### Change in volume per atom among point defects in crystals that contain arsenic

The task is to identify which of 12 point defects in crystals that contain arsenic has a change in volume per atom within 0.3 % of −4.3 %, calculating the change in volume per atom with r2SCAN in VASP for one candidate at a time.

Values of distance to the site's neighbours from earlier calculations are available for all candidates and are shown in the following table.

| candidate | crystal structure | defect | mean distance to neighbours (Å) |
|---|---|---|---|
| Al2AsP | Pm | 16.7% C | 2.010 |
| Ga3InAs2P2 | R3m | N-doped, cell of 32 atoms | 2.158 |
| Al2In2Sb3As | Pmm2 | 25% Ti | 2.734 |
| AlGa5As2N4 | P3m1 | Se-doped, cell of 36 atoms | 2.502 |
| Al5As4P | R3m | In-doped, cell of 30 atoms | 2.600 |
| GaInAs2 | Cm | 16.7% S | 2.537 |
| In4SbAs2P | R3m | Si-doped, cell of 32 atoms | 2.574 |
| GaInAsP | Cm | 25% Pb | 2.746 |
| Ca2Y2As2C | P-6m2 | P-doped, cell of 28 atoms | 2.721 |
| AlGa2SbAs2 | P3m1 | 25% Zn | 2.579 |
| AlIn2Sb2As | P3m1 | S-doped, cell of 24 atoms | 2.621 |
| CaZn2As2 | P-3m1 | Sb-doped, cell of 30 atoms | 2.850 |

The search draws on a trend seen earlier for point defects in crystals that contain arsenic: a larger distance to the site's neighbours mostly comes with a larger change in volume per atom.

First, In-doped Al5As4P is calculated. Its change in volume per atom is 1.4 %.

Since the value is above the target, the next candidate has a smaller distance to the site's neighbours: N-doped Ga3InAs2P2 at 2.158 Å, giving −2.8 %.

The result exceeds the target. Moving to a smaller distance to the site's neighbours, we take Al2AsP with 16.7% C (2.010 Å), which gives −4.4 %.

The search therefore ends: this is the crystal sought.